SrCN2 (R-3m): finding the biaxial strain in the (0001) plane that gives the wanted basal-plane lattice thermal conductivity at 300 K

This page records a search for the biaxial strain in the (0001) plane that brings the basal-plane lattice thermal conductivity at 300 K of SrCN2 (R-3m) to 9.91 W/(m K) (tolerance 0.05 W/(m K)), using PET-OMAD-S in UPET. The only settings available for runs are -1.6, -0.8, 0, +0.8 and +1.6 %.

The first run, at 0 %, gives 9.29 W/(m K). Too low so far. With only one point the direction is unclear, so the second run is at -0.8 %, giving 9.78 W/(m K). Still short of the target in the same direction. At -1.6 % the result is 10.02 W/(m K). Result of the search: no setting fits. 9.91 W/(m K) falls between the results for the neighbouring settings -1.6 % and -0.8 %, outside the tolerance of both. Closest is -1.6 % (10.02 W/(m K)). A straight line through the two results crosses the target at about -1.23 %.